**Matching a wanted elastic constant C12 among elemental crystals**

Among 12 elemental crystals, we look for one with an elastic constant C12 of 57.14 GPa, within 9.00 GPa. The elastic constant C12 is calculated with rVV10 in VASP 6.6.1 for one candidate after another.

We start from values of mean nearest-neighbour distance that were already calculated for every candidate:

| candidate | mean nearest-neighbour distance (Å) |
|---|---|
| Ag (fcc) | 2.950 |
| Sn (diamond) | 2.897 |
| Tc (fcc) | 2.761 |
| Na (bcc) | 3.560 |
| Pd (fcc) | 2.814 |
| K (bcc) | 4.448 |
| Pt (fcc) | 2.845 |
| Li (fcc) | 3.027 |
| C (diamond) | 1.552 |
| Au (fcc) | 2.977 |
| Cu (fcc) | 2.582 |
| Re (fcc) | 2.794 |

A useful guide comes from earlier results for elemental crystals. Those with a larger mean nearest-neighbour distance mostly have a lower elastic constant C12, so we pick candidates with this in mind. We begin with Re, for which the calculation gives 260.68 GPa. The value lies above the target. Moving to a larger mean nearest-neighbour distance, we calculate K, whose mean nearest-neighbour distance is 4.448 Å, and get 3.90 GPa. This is too low, so we turn to a crystal with a smaller mean nearest-neighbour distance: Na, whose mean nearest-neighbour distance is 3.560 Å. It gives 8.33 GPa. The value lies below the target. Moving to a smaller mean nearest-neighbour distance, we calculate Li, whose mean nearest-neighbour distance is 3.027 Å, and get 13.30 GPa. The result is below the target. We therefore try Pt, with a smaller mean nearest-neighbour distance of 2.845 Å, and obtain 200.83 GPa. A straight line through the last two results puts the target at a mean nearest-neighbour distance of about 2.984 Å. Among the crystals left, Au comes nearest, with 2.977 Å, and it gives 124.92 GPa. With six runs completed, the search has found nothing, and it is worth seeing why it stops. The rule guiding the search, applied to the results so far, calls for a mean nearest-neighbour distance between 2.977 Å and 3.027 Å when aiming at 57.14 GPa. No untried candidate falls between those values. The closest we came was 13.30 GPa, for Li.